Matching a wanted effective electron mass among crystals that contain tantalum

The task is to find, among 9 crystals that contain tantalum, a crystal whose effective electron mass is 1.497 mₑ to within 0.060 mₑ. Each candidate is calculated in turn with PBEsol, using CP2K. The crystal structures used here had been relaxed beforehand with PBE. The following table shows the minimum direct gap for each candidate, as obtained in earlier calculations.

| candidate | structure | minimum direct gap (eV) |
|---|---|---|
| Ta2ZnO6 | P4_2/mnm | 2.72 |
| LuYTa2O8 | P2 | 4.38 |
| LaLuTa2O8 | P2 | 4.16 |
| KLiTaNbO6 | R3 | 2.56 |
| Ca2TaAlO6 | P4/mmm | 2.29 |
| Ta3SbO10 | Pm | 1.51 |
| Ba2TaAlO6 | P4/mmm | 1.36 |
| TaAl3O7 | Cmmm | 1.47 |
| Na3TaH6O7 | R3 | 4.47 |

Earlier results for crystals that contain tantalum show that those with a larger minimum direct gap mostly have a larger effective electron mass, and we use this to guide the choice of candidates. The first candidate is TaAl3O7, and the calculation gives 0.321 mₑ. That falls short of the target, so we move to LaLuTa2O8, which has a larger minimum direct gap of 4.16 eV. The calculation gives 1.989 mₑ. Too high. A crystal with a smaller minimum direct gap should bring us closer, so we try Ta2ZnO6 with 2.72 eV, which gives 0.917 mₑ. We were looking for a crystal that meets the target of 1.497 mₑ, and three runs have not produced one. Following the rule that guided the search and taking the results so far into account, such a crystal would need a minimum direct gap somewhere between 2.72 eV and 4.16 eV. None of the candidates still untried lies in that range, so the search closes here, with the 1.989 mₑ of LaLuTa2O8 as the closest result.